The search covers 13 crystals of space group Immm that contain oxygen, looking for a band gap of 1.3 eV with a tolerance of 0.1 eV. Each candidate is calculated separately with PBEsol in Quantum ESPRESSO 7.5.

The table below lists the formation energy of every candidate, taken from earlier calculations.

```
candidate  formation energy (eV/atom)
SnPbBr2O                      -1.0924
Mg4CdO5                       -2.3834
Sr3Ni2O5                      -2.0792
W2MoSnO8                      -1.8446
Ca2MgO3                       -2.8935
Na2TiO3                       -2.3589
BaMg2O3                       -2.6783
V2MoSnO8                      -2.0854
RuSi3O8                       -2.2855
Mn2CoO3                       -1.0431
SrMg2O3                       -2.7301
ZrHf2SnO8                     -3.0601
Sr2Cu3O5                      -1.5146
```

Earlier results for crystals of space group Immm that contain oxygen show that those with a higher formation energy mostly have a smaller band gap, and this guides the choice of candidates. For SrMg2O3, the first candidate, the result is 3.3 eV. With the result above the target, the search moves to a higher formation energy and takes W2MoSnO8 (-1.8446 eV/atom), which gives 0.0 eV. The last two results, taken along a straight line, suggest a formation energy of roughly -2.1934 eV/atom. Among the candidates left, RuSi3O8 with -2.2855 eV/atom is the closest match and gives 0.0 eV. With the result below the target, the search moves to a lower formation energy and takes BaMg2O3 (-2.6783 eV/atom), which gives 3.1 eV. A straight line through the last two results puts the target at a formation energy of about -2.4502 eV/atom. Of the remaining candidates, Mg4CdO5 comes nearest with -2.3834 eV/atom and gives 2.2 eV. The next candidate, Na2TiO3, has a higher formation energy of -2.3589 eV/atom, chosen because the last result was too high. Its result is 1.4 eV. This is the crystal sought, and the search ends.